This search covers 10 crystals that contain selenium. The goal is a density of 4.67 g/cm³ within 0.08 g/cm³, and candidates are calculated one after another using PET-OMat-S in UPET. The candidates and their known mean atomic mass are listed below.

```
candidate           mean atomic mass (u)
NaLiSe2 (P3m1)                     46.97
GeSnTeSe (P1)                      99.48
La2MoSbSe2 (P-4m2)                108.91
In2CuAgSe4 (I-42m)                 89.62
Mg3Cd3Te5Se (P3m1)                 93.93
CsLaTi2Se6 (P-6m2)                 84.14
K2CdSe2O6 (R-3m)                   40.41
GaCdAsSe (R3m)                     84.01
CuGe4Te2Se3 (I4mm)                 84.62
MgCd5SeS5 (P31m)                   68.80
```

For crystals that contain selenium, previous results indicate that the density mostly rises with the mean atomic mass: a higher mean atomic mass tends to mean a higher density. The choice of candidate follows this trend. The calculation for La2MoSbSe2, our first candidate, returns 6.67 g/cm³. Since the value is too high, the next choice is MgCd5SeS5, whose mean atomic mass of 68.80 u is lower. It yields 4.36 g/cm³. The result falls short, so we pick CsLaTi2Se6, with a higher mean atomic mass of 84.14 u. Its result is 5.51 g/cm³. Too high. We move to a crystal with a lower mean atomic mass, namely GaCdAsSe (84.01 u), which gives 5.24 g/cm³. The search ends without a result. Its guiding rule points to a mean atomic mass in the range 68.80 u to 84.01 u, but the list of untried candidates contains nothing in that range. For reference, the closest value obtained was 4.36 g/cm³, for MgCd5SeS5.